The task: find the biaxial strain in the (010) plane at which Ta3WN4 (Imm2) has an in-plane stress of 8.015 GPa, give or take 2.000 GPa. Calculations with PBEsol, run in VASP 6.6.1, will answer it. You cannot pick any value you like here. Runs are possible at -2, -1, +1 and +2 %, and at no other settings.

Starting at +2 %, the result is 14.351 GPa. So far the value is too high. Since more stretching needs more tensile stress, the next setting should lie on the side this points to, so we try +1 %. It gives 7.473 GPa. Since this lies within the tolerance, no further runs are needed.